ZnHgS2 (Cm): biaxial strain in the (001) plane required for a given mean nearest-neighbour distance

Calculations with PET-MAD-S 1.6+D3(BJ) in UPET were used to find at which biaxial strain in the (001) plane the mean nearest-neighbour distance of ZnHgS2 (Cm) came to 2.3848 Å, within 0.0007 Å. Calculations could be carried out only at -0.8, 0, +0.8 and +1.6 %.

Starting at 0 %, the calculation returned 2.3760 Å. +1.6 % was tried next and gave 2.3848 Å. It had been chosen because the value was too low and because stretching a crystal usually moves its atoms apart. This was within the tolerance, and the search ended.